At what pressure does the shortest interatomic distance of SrHfO3 (Imma) come to 2.063 Å, within 0.002 Å? This is answered by calculations with PBEsol, carried out in the unnamed plane-wave code. Within this data set, results can only be looked up at -1, 0, 0.3, 0.7, 1.5, 3, 5, 7.5 and 10 GPa.

At 7.5 GPa, the first calculation gives 2.050 Å. So far the value is too low. It is known that pressure usually brings the atoms closer together. This points to 1.5 GPa as the next setting, and the run there gives 2.069 Å. A linear estimate from the last two runs gives about 3.39 GPa. The next run is therefore at 3 GPa, the nearest available setting, and the result is 2.064 Å. That lies close enough to the target of 2.063 Å, so no further runs are needed.